**The density of WMo3N4 (C2/m) as a function of strain along [010] under uniaxial stress: locating a target value**

Our question concerns WMo3N4 (C2/m): which strain along [010] under uniaxial stress yields a density of 11.035 g/cm³ within 0.020 g/cm³? We proceed by running r2SCAN calculations in VASP. Since calculations could be done at -3, -1.5, 0, +1.5 and +3 % only, the question must be answered among these values.

A first calculation at -3 % yields 11.067 g/cm³. At present the result is too high. We know that stretching a crystal usually lowers its density, and this points towards 0 %. That setting gives 10.889 g/cm³. The target is bracketed by -3 % and 0 %, so we run at -1.5 % next and find 10.979 g/cm³. No available setting meets the tolerance. The neighbouring settings -3 % and -1.5 % bracket 11.035 g/cm³, yet both miss it. -3 % comes closest, with 11.067 g/cm³, and linear interpolation puts the target at roughly -2.5 %.